At which biaxial strain in the (001) plane does the maximum zone-centre phonon frequency without LO shift of GaN (zinc blende) come to 551.4 cm⁻¹, within 2.0 cm⁻¹? This is answered with calculations in the unnamed code, using PBEsol. We can run calculations at the following settings only: -2.4, -1.2, 0, +1.2 and +2.4 %.

A first calculation at 0 % yields 536.6 cm⁻¹. The result is below the target. A single run gives no direction. So a second run follows at −2.4 %, and it gives 566.2 cm⁻¹.

A straight line through the two latest runs suggests about −1.2 %. The run is made at −1.2 %, the closest available setting. It gives 551.4 cm⁻¹. The result lies within the tolerance. The search took three runs in total.